Screening of crystals of space group Pmm2 for a target density

The aim was to identify, among 10 crystals of space group Pmm2, a crystal whose density equals 6.932 g/cm³ to within 0.200 g/cm³. Calculations at the PBEsol level were run with VASP 6.6.1 for one candidate at a time.

The mean atomic mass was available for every candidate in advance and is tabulated below.

| candidate | mean atomic mass (u) |
|---|---|
| ZrHf2TiSi4 | 76.05 |
| YGaH2Se2 | 53.10 |
| Zr3NbO8 | 41.21 |
| HgPb3Te3S | 154.63 |
| Mo2AsP | 74.45 |
| Hg7Pd | 188.82 |
| ZrSi3Ge3C | 50.67 |
| BNO2 | 14.20 |
| Cu4Ag3Rh | 85.09 |
| MnCo2Ni4Ru | 63.58 |

For crystals of space group Pmm2, it was found earlier that the density is mostly higher where the mean atomic mass is higher. This trend is used in selecting candidates. The calculations began with BNO2, whose density came out as 2.610 g/cm³. The value falls short of the target. Accordingly, Cu4Ag3Rh, whose mean atomic mass is higher at 85.09 u, was calculated next and yielded 10.332 g/cm³. Drawing a straight line through the previous two results pointed to a mean atomic mass of about 53.88 u. Among those left, YGaH2Se2 (53.10 u) was closest. Its result was 5.741 g/cm³. A linear estimate from the last two results placed the target at a mean atomic mass of about 61.40 u. The nearest candidate left was MnCo2Ni4Ru (63.58 u), which gave 9.697 g/cm³. The search was stopped after four runs. As follows from the results collected and the rule applied, the wanted crystal should have a mean atomic mass between 53.10 u and 63.58 u. No candidate in this interval remains to be tried. Of the values obtained, 5.741 g/cm³ for YGaH2Se2 came closest to 6.932 g/cm³.